This search asks which of 12 crystals that contain tin has a band gap of 5.420 eV, within 0.200 eV. We calculate the band gap with PBE in GPAW, one candidate at a time. The crystal structures come from an earlier relaxation with PBEsol. The mean atomic mass is available in advance for every candidate and appears in the table below.

| candidate | structure | mean atomic mass (u) |
|---|---|---|
| CsRbSnF6 | P3m1 | 50.1 |
| NbSnO4 | P2/c | 45.9 |
| AuPdSn2 | P-31m | 135.2 |
| SiSnSe2S2 | C2 | 61.5 |
| Na8GeSnO6 | P1 | 29.5 |
| Sr6GeSnO2 | P4/mmm | 74.9 |
| Li2SnF6 | P-31m | 27.4 |
| Sn2Bi2O7 | Fd-3m | 69.8 |
| Co3Au3Sn2 | P-6m2 | 125.6 |
| Si3SnO8 | C2 | 27.6 |
| MgHgSnSe2S2 | C2 | 80.8 |
| Ge3Sn | P3m1 | 84.1 |

Among crystals that contain tin, a higher mean atomic mass mostly goes with a smaller band gap, according to earlier results. The search uses this to pick candidates.

For SiSnSe2S2, the first candidate, the calculation yields 1.644 eV.

Since the value is too low, we move to a lower mean atomic mass and calculate Li2SnF6 (27.4 u), which yields 5.285 eV.

This crystal meets the target, and the search ends.